### Finding the biaxial strain in the (001) plane at which NiRuGe2 (Pmc2_1) reaches a target volume per atom

The task is to find the biaxial strain in the (001) plane at which NiRuGe2 (Pmc2_1) has a volume per atom of 13.628 Å³, to within 0.030 Å³. Calculations with PBEsol, performed in VASP, provide the answer. Calculations can be carried out only at the following settings: -1.2, 0, +1.2 and +2.4 %.

We begin at +2.4 % and obtain 14.205 Å³. The value obtained so far is too high. Since stretching a crystal usually gives it more volume, the next run uses +1.2 %, which gives 14.006 Å³. A linear estimate from the last two runs places the target near -1.1 %. We therefore run at -1.2 %, the closest setting available, and obtain 13.632 Å³. The result falls within the tolerance, and the search stops after three runs.